To find the share of S replaced by Se at which GaAg2BS4 (I-4) has a mean nearest-neighbour distance of 2.1695 Å (within 0.0040 Å), I did a series of PET-OMAD-S runs with UPET. We can run at 0, 25, 50, 75 and 100 %, but not at anything in between or beyond those.

The first run, at 25 %, gave 2.1353 Å. Too low, then, though from one point there's no telling which way to go. I therefore did a second run at 0 %, which came out at 2.1210 Å. A straight line through the last two runs reaches the target at about 85 %. The nearest available setting is 75 %, which gave 2.1698 Å. That falls within the tolerance, so no further runs were needed.